### Crystals with the half-Heusler structure: screening by refractive index

This record asks which of 10 crystals with the half-Heusler structure has a refractive index of 4.3, to within 0.1. The refractive index is calculated for one candidate at a time with PBEsol in VASP.

Previous calculations supply the band gap of each candidate, shown in the table that follows.

```
candidate  band gap (eV)
CaHF                4.53
ZrRhAs              1.33
TiCoP               1.40
BaHF                3.63
MgHF                4.12
ZrNF                3.19
LiMgN               2.36
TiIrSb              0.83
SrHF                4.39
ZnHF                1.88
```

The choice was guided by earlier results for crystals with the half-Heusler structure: where the band gap is larger, the refractive index is mostly lower.

ZrRhAs is calculated first and gives 4.1. To bring the value up, a candidate with a smaller band gap is needed. TiIrSb, whose band gap is 0.83 eV, gives 4.2. The result lies within the tolerance, which makes this the crystal being looked for.